### Which of the crystals of two elements reaches a target density

Among 13 crystals of two elements, we look for a crystal whose density equals 12.0 g/cm³ within 0.4 g/cm³. Each candidate is calculated in turn with PBE in the unnamed plane-wave code.

The table collects the mean atomic mass of the candidates, which we know before starting.

| candidate | structure | mean atomic mass (u) |
|---|---|---|
| Si2Sn | P-62m | 58.29 |
| Ba3Si | Cu3Au type | 110.02 |
| HfB4 | R-3m | 44.35 |
| Ag3Sb2 | P4/mmm | 113.43 |
| Au2Sb | Immm | 171.90 |
| Ti2B3 | P-3m1 | 25.63 |
| Be2S5 | P3m1 | 25.47 |
| Pb3Se | ReO3 type | 175.14 |
| Pt3Br2 | P-3m1 | 149.01 |
| KOs3 | P6_3/mmc | 152.45 |
| BeTe | Cmmm | 68.31 |
| Rh4Ir | I4/m | 120.77 |
| HfTa | Cmcm | 179.72 |

For crystals of two elements, earlier results link a higher mean atomic mass to a higher density in most cases, which directs the search.

The first candidate, HfTa, gives 14.2 g/cm³.

This is too high, so we turn to a crystal with a lower mean atomic mass: KOs3, with 152.45 u, gives 9.4 g/cm³.

A linear estimate from the last two points suggests a mean atomic mass near 167.22 u. The closest remaining candidate is Au2Sb, at 171.90 u, giving 13.8 g/cm³.

Search terminated without result. From the results so far and the search rule, the sought crystal should have a mean atomic mass between 152.45 u and 171.90 u. None of the untried candidates falls in this interval. Closest value obtained: 13.8 g/cm³, for Au2Sb.